The task is to find the strain along [001] under uniaxial stress at which the uniaxial stress of MgGeN2 (Pna2_1) reaches 1.63 GPa, within 0.30 GPa. PBEsol calculations in VASP 6.6.1 provide the answer. The setup permits calculations at -1.5, -0.75, +0.75 and +1.5 % and at no other settings.

At −0.75 %, the first run yields −1.71 GPa. The current result is too low, and more stretching needs more tensile stress. The search therefore tries +1.5 % next and obtains 3.55 GPa. From the last two runs, a linear estimate gives about +0.68 %. The closest setting is +0.75 %, and it gives 1.76 GPa. This is close enough to 1.63 GPa to meet the tolerance, so no further runs follow.